Among 12 films that contain indium, which one has an electron affinity of 3.51 eV to within 0.07 eV? We calculate the electron affinity with r2SCAN in the unnamed plane-wave code, taking one candidate at a time. The geometries entering these calculations come from an earlier relaxation with PBE.

As a starting point, earlier calculations supply the band gap of each candidate, summarised below.

| candidate | crystal structure | film | band gap (eV) |
|---|---|---|---|
| GaIn4P5(11-20) | R3m | 6.2 Å | 0.931 |
| AlGa2In2As5(11-20) | R3m | 4.2 Å | 1.942 |
| Ga2InSbAs2(11-20) | P3m1 | 4.3 Å | 1.573 |
| ScInN2(11-20) | R-3m | 6.5 Å | 0.246 |
| GaInO3(001) | C2/m | 11.9 Å | 0.900 |
| In2AsP(11-20) | R3m | 4.3 Å | 2.000 |
| GaInSe3(11-20) | R3c | 13.6 Å | 0.882 |
| AlIn2As2N(100) | Imm2 | 3.8 Å | 0.987 |
| AlGaIn3Sb3N2(010) | Cm | 8.0 Å | 0.597 |
| GaIn2As2N(100) | Imm2 | 7.8 Å | 0.985 |
| In2SbP(11-20) | P3m1 | 17.8 Å | 0.432 |
| In4SbAs3(11-20) | P3m1 | 11.1 Å | 0.860 |

To guide the choice, we rely on earlier results for films that contain indium: in these, a larger band gap is mostly found together with a smaller electron affinity. The first candidate is AlGaIn3Sb3N2(010). Its electron affinity is 4.21 eV. We are above the target, so a crystal with a larger band gap comes next. For AlIn2As2N(100), with 0.987 eV, the value is 4.14 eV. This is too high, so the next candidate should have a larger band gap. We take Ga2InSbAs2(11-20), with a band gap of 1.573 eV, and obtain 3.75 eV. The linear estimate from the last two results is a band gap of about 1.934 eV. Among the remaining crystals, AlGa2In2As5(11-20), with 1.942 eV, is nearest, and its value is 3.59 eV. Since the value is too high, we choose In2AsP(11-20), which has a larger band gap of 2.000 eV. The calculation yields 3.49 eV. This crystal therefore meets the target of 3.51 eV within the tolerance, and the search ends after five runs.